## Finding the right mean nearest-neighbour distance among crystals that contain gallium

Here the search runs over 12 crystals that contain gallium: the aim is a mean nearest-neighbour distance of 2.4890 Å, within 0.0200 Å, and each candidate is calculated on its own with WC in SIESTA 5.4.2.

The table below gives the mean atomic mass, already known, for each of the candidates.

```
candidate	mean atomic mass (u)
Ga2HgSe4 (I-4)	93.70
GaIn4Sb2P3 (R3m)	86.54
Ga2S3 (Cc)	47.13
Ga2AgAsSe2 (I-4m2)	80.03
GaInAs2 (P-4m2)	83.60
CaGaCuP2 (I-4m2)	47.06
GaIn3N4 (Pmm2)	58.78
ScGaO3 (R-3c)	32.54
CsGaSeO (Pmm2)	74.40
Cs2LiGaI6 (P4/mmm)	110.39
AlGa3As3P (Cm)	61.49
Ga2PN (P3m1)	46.11
```

Earlier results for crystals that contain gallium show that those with a higher mean atomic mass mostly have a larger mean nearest-neighbour distance as well, which helps to guide the choice.

1. Beginning with Ga2PN, we obtain a mean nearest-neighbour distance of 2.0961 Å.
2. Too low, so we turn to a higher mean atomic mass, choosing CsGaSeO (74.40 u), which gives 2.2978 Å.
3. A straight line through the last two points suggests a mean atomic mass near 101.22 u. Of those left, Ga2HgSe4 (93.70 u) comes closest, and yields 2.4856 Å.

With that result, the search has found its crystal, after three runs.